Selecting a crystal from crystals that contain indium by its maximum zone-centre phonon frequency without LO shift

A maximum zone-centre phonon frequency without LO shift of 335.4 cm⁻¹, within 20.0 cm⁻¹, is the target. The 12 candidates are crystals that contain indium, and each is calculated individually with PBEsol+D3(BJ) in SIESTA 5.4.2.

For each candidate, the volume per atom is available from earlier calculations. The table that follows gives these values.

```
candidate          volume per atom (Å³)
InBSbP (R3m)                       21.3
In2SeS (R3m)                       26.7
In2PBr (Pmn2_1)                    25.4
InP (zinc blende)                  25.2
InTe (P6_3/mmc)                    33.9
GaInAs2 (P3m1)                     25.2
GaInN2 (P3m1)                      13.4
InP (wurtzite)                     25.2
In4Se3S (P3m1)                     27.1
InAs (wurtzite)                    27.9
InN (wurtzite)                     15.6
GaInSb2 (P3m1)                     31.0
```

The choice of candidates rests on earlier results for crystals that contain indium. In these, the maximum zone-centre phonon frequency without LO shift is mostly lower where the volume per atom is larger.

The first candidate, InTe, gives 216.4 cm⁻¹. Being below the target, this calls for a candidate with a smaller volume per atom. GaInSb2, at 31.0 Å³, gives 218.3 cm⁻¹. Since the result is too low, In4Se3S is chosen next for its smaller volume per atom of 27.1 Å³. It yields 274.9 cm⁻¹. Line through the last two results: volume per atom ≈ 22.9 Å³. Nearest candidate left is InBSbP at 21.3 Å³. It gives 701.6 cm⁻¹. A straight line through the last two results puts the target at a volume per atom of about 26.3 Å³. Of the crystals left, In2SeS comes nearest (26.7 Å³) and gives 274.9 cm⁻¹. A straight line through the last two points indicates a volume per atom of about 25.9 Å³, and In2PBr, whose volume per atom of 25.4 Å³ is the nearest among the rest, returns 320.8 cm⁻¹. The result meets the target of 335.4 cm⁻¹ within the tolerance. This crystal is the one sought, and the search ends after six runs.